**Which of the crystals of space group R-3m has the minimum direct gap we are after?**

Which of 8 crystals of space group R-3m has a minimum direct gap of 0.38 eV, within 0.08 eV? To find out, we calculate the minimum direct gap with HSE06 in VASP 6.6.1, one candidate at a time. These calculations start from structures that had already been relaxed with another method, rev-vdW-DF2. To guide the search, the mean atomic mass of each candidate is listed below:

| candidate | mean atomic mass (u) |
|---|---|
| MgCl2 | 32 |
| PbBi2Te4 | 162 |
| GeSnSb4Te8 | 121 |
| La2GeI2 | 121 |
| AlSiSe | 45 |
| PbSb2Te4 | 137 |
| AlSiS | 29 |
| GeBi2Te4 | 143 |

Among crystals of space group R-3m, a higher mean atomic mass has mostly gone together with a smaller minimum direct gap in earlier results. That helps decide which candidate to try.

The first candidate is La2GeI2, with a minimum direct gap of 0.78 eV.

The result is above the target, so we turn to a crystal with a higher mean atomic mass, namely PbSb2Te4 (137 u), which gives 0.43 eV.

This is the crystal we were looking for.